This search targets a density of 4.437 g/cm³, within 0.010 g/cm³, for Zn2CdS3 (R3). The variable is the biaxial strain in the (0001) plane, and Stillinger-Weber calculations in LAMMPS 22 Jul 2025 supply each value. We restrict the runs to -2, -1, 0, +1 and +2 %, and no intermediate settings are computed.

Starting at 0 %, we find 4.381 g/cm³. The search now has a value that is too low. Because stretching a crystal usually lowers its density, it turns to -2 %, and this run produces 4.491 g/cm³.

A linear estimate places the target at about -1.0 %. Taking the nearest available setting, -1 %, we obtain 4.435 g/cm³. This meets the target of 4.437 g/cm³ within the tolerance, so no further runs are needed.